# A search among crystals that contain phosphorus for a chosen minimum direct gap

Using HSE06 in VASP, we calculate the minimum direct gap of 10 crystals that contain phosphorus one by one until a value of 7.5 eV, within 0.3 eV, is found. The atomic positions and cell shapes had already been relaxed with PBEsol before the present calculations. The known values of the mean atomic mass for all candidates are collected in the table below.

| candidate | structure | mean atomic mass (u) |
|---|---|---|
| LaPO4 | I4_1/amd | 38.98 |
| AlGa2In2P5 | Imm2 | 55.09 |
| AlIn2P3 | P3m1 | 58.26 |
| AlGa2P3 | P3m1 | 43.23 |
| Al3GaSb3P | Cm | 68.37 |
| AlInP2 | P3m1 | 50.94 |
| Al5As4P | I-4m2 | 46.56 |
| Ba2SrP2O8 | R-3m | 42.48 |
| Al2GaSb2P | P3m1 | 66.36 |
| AlIn2Sb2P | P3m1 | 88.52 |

Among crystals that contain phosphorus, a higher mean atomic mass mostly goes with a smaller minimum direct gap, as earlier results show. This tells us which candidates to try first.

The first candidate is Al5As4P. Its minimum direct gap is 2.3 eV. Too low. Following the rule of thumb, we move to a lower mean atomic mass and calculate LaPO4 (38.98 u), which gives 7.5 eV. After two runs, LaPO4 gives 7.5 eV, close enough to 7.5 eV to end the search.